**The biaxial strain in the (001) plane at which Li2O (antifluorite) reaches a target volume per atom**

This section looks at the volume per atom of Li2O (antifluorite). We look for the biaxial strain in the (001) plane where it equals 8.625 Å³, within 0.030 Å³. All runs use PBE in Quantum ESPRESSO 7.5. Only the following settings are possible for the runs: 0, +1.2, +2.4 and +3.6 %.

We begin with a run at 0 %. It gives 8.255 Å³. The result was too low, so the setting had to change. From physics, stretching a crystal usually gives it more volume. This points to +1.2 %, which gave 8.435 Å³. We draw a straight line through the last two results. It meets the target at about +2.5 %. So we run at +2.4 %, the closest available setting, and get 8.623 Å³. So the target of 8.625 Å³ is met within the tolerance. It took three runs.

Here are all the runs, from first to last.

| strain (%) | volume per atom (Å³) |
|---|---|
| 0 | 8.255 |
| 1.2 | 8.435 |
| 2.4 | 8.623 |